**Finding the biaxial strain in the (0001) plane for a target volume per atom in AlInS3 (R3c)**

At which biaxial strain in the (0001) plane does the volume per atom of AlInS3 (R3c) come to 19.46 Å³, within 0.04 Å³? This is answered with calculations in Quantum ESPRESSO, using PBEsol. Runs can be carried out at -1, 0, +1 and +2 % and at no other settings.

The first setting tried is 0 %. The calculation gives 19.23 Å³. The current value is too low. From physics, stretching a crystal usually gives it more volume. The search therefore moves to +2 %. This run gives 19.70 Å³. A straight line through the two latest runs suggests about +1.0 %. The run is made at +1 %, the closest available setting. It gives 19.46 Å³. That meets the target of 19.46 Å³. No further runs are needed.